# Worked solution: matching the minimum direct gap of SiGeN2O (P2_1) by choice of biaxial strain in the (010) plane

The task is to find the biaxial strain in the (010) plane that brings the minimum direct gap of SiGeN2O (P2_1) to 3.761 eV within 0.020 eV. I use PBE+D3 in CP2K for each run. I took the crystal structures from earlier relaxations with PBEsol. The settings available to me are -1.5, -0.75, 0, +0.75 and +1.5 %, and nothing in between.

I start at 0 %, which gives 3.898 eV.
Too high. I need a second run to see which way to move, and at -0.75 % I obtain 4.018 eV.
A straight line through the last two runs reaches the target at about +0.86 %. The nearest available setting is +0.75 %, which gives 3.773 eV.
That is close enough to the target of 3.761 eV, and I stop.